Goal: find the share of In replaced by Ga at which the lattice parameter a of InP (zinc blende) reaches 5.6136 Å, within 0.0200 Å. Calculated with PBE in VASP 6.6.1. Settings are limited to 0, 25, 50, 75 and 100 %. Other values cannot be run.

Run 1, at 100 %, gives 5.5035 Å.
The value from the first run was too low. That run was already at an end of the available settings. So the search moves to the one side left. Next is 50 %, with 5.7316 Å.
From a straight line through the last two results: about 76 %. Nearest setting, 75 %, gives 5.6184 Å.
This is within the tolerance of the target. The search ends.